The in-plane stress of AlGa5N6 (Cm) as a function of biaxial strain in the (001) plane, and where it meets the target

To see at which biaxial strain in the (001) plane AlGa5N6 (Cm) attains an in-plane stress of -4.7 GPa, within 1.0 GPa, we run a sequence of calculations with PBE in the unnamed plane-wave code. It is worth stating the constraint explicitly: the only settings available for runs are -2.4, -1.2, +1.2 and +2.4 %.

We begin at +2.4 % and obtain 8.9 GPa. The value so far is too high. Since more stretching needs more tensile stress, the next setting should lie on the side this indicates, and so we take +1.2 %, which gives 4.7 GPa. From a linear estimate based on the last two runs, the target should lie near -1.5 %. The run at -1.2 %, as close as the settings allow, gives -5.1 GPa. That lies within the tolerance of the target, so the search ends here.

The table below lists every run described above, in the order in which they were made.

| strain (%) | in-plane stress (GPa) |
|---|---|
| 2.4 | 8.9 |
| 1.2 | 4.7 |
| -1.2 | -5.1 |